# Determination of the pressure that sets the minimum direct gap of Na3Y3Se5S (Cm)

This search looks for the pressure that gives Na3Y3Se5S (Cm) a minimum direct gap of 2.355 eV, allowing 0.005 eV. All runs are done in CP2K with optB88-vdW. The geometries had been relaxed with r2SCAN before the present calculations. Only the settings 0, 1, 2 and 4 GPa are accessible to the calculations.

A first calculation at 0 GPa gives 2.369 eV. Because the starting setting lies at the edge of the range and its result is too high, the remaining settings all lie on one side. Of these, 2 GPa is run next and yields 2.318 eV. The last two runs define a straight line that meets the target at about 0.5 GPa. At 1 GPa, the nearest setting available, the result is 2.343 eV. The search stops here without success. 2.355 eV falls between the results for 0 GPa and 1 GPa, which are adjacent settings, and neither comes within the tolerance. The nearest value, 2.343 eV, belongs to 1 GPa. Interpolating linearly gives about 0.5 GPa for the target.

The table that follows summarizes every run, in the order in which it was made.

| pressure (GPa) | minimum direct gap (eV) |
|---|---|
| 0 | 2.369 |
| 2 | 2.318 |
| 1 | 2.343 |